Identifying, among films with (100) faces, a crystal with a specified ionisation energy

Among 15 films with (100) faces, a crystal is sought with an ionisation energy of 5.0 eV, within a tolerance of 0.2 eV. The ionisation energy of each candidate is calculated in turn with HSE06, using the unnamed code. These calculations start from structures that had already been relaxed with PBEsol. The table below lists the band gap of each candidate, taken from earlier calculations.

```
candidate           crystal structure    film  band gap (eV)
SrCaTi2O6(100)                  I-42m  10.8 Å           4.16
Na3LiAgBr2Cl3(100)               Imm2   7.9 Å           3.97
GaCuO2(100)                    Pna2_1  13.3 Å           1.03
Y2O3(100)                        C2/m  18.2 Å           4.82
In2CuAgS4(100)                    I-4   8.4 Å           1.59
Mg2SiSnN4(100)                    I-4  11.8 Å           0.58
Sn2Pb3Te4Se(100)                 I4mm   8.9 Å           0.82
PbO2(100)                        Pbcn   7.6 Å           1.28
NbAlO4(100)                      P2_1   4.9 Å           4.53
YSc2InN4(100)                   I-4m2  11.6 Å           1.96
Li2ScInO4(100)                  I-4m2   4.2 Å           3.78
Cs3Rb3IBr2Cl3(100)               Cmm2   8.7 Å           4.67
Na3VO4(100)                     I-42m  12.5 Å           3.87
AlGaInSb3(100)                   Imm2  11.1 Å           1.07
CdCu2SiTe4(100)                 I-42m  15.2 Å           1.10
```

Among films with (100) faces, a larger band gap has in earlier results mostly gone together with a higher ionisation energy. The search draws on this tendency. The first candidate is In2CuAgS4(100), for which the ionisation energy comes out as 5.6 eV. This result is too high, so a crystal with a smaller band gap is taken next: Sn2Pb3Te4Se(100), with a band gap of 0.82 eV. It gives 4.7 eV. A straight line through the last two results places the target at a band gap of about 1.08 eV. Of the remaining candidates, AlGaInSb3(100) comes closest, with 1.07 eV, and gives 4.9 eV. The search thus concludes with AlGaInSb3(100), whose value of 4.9 eV meets the target.